For BaSn2PbO6 (I-42m), we look for the biaxial strain in the (001) plane at which the density equals 7.37 g/cm³ within 0.03 g/cm³. Each run uses PBE in CP2K 2026.2. Our calculations admit no settings other than -3, -1.5, 0, +1.5 and +3 %.

A first calculation at +1.5 % returns 7.50 g/cm³.

The value so far is too high. Since stretching a crystal usually lowers its density, the next run moves to +3 %, which gives 7.36 g/cm³.

This lies within the tolerance, and the search ends after two runs.

The runs, interpolated, give 7.37 g/cm³ exactly at about +2.89 %.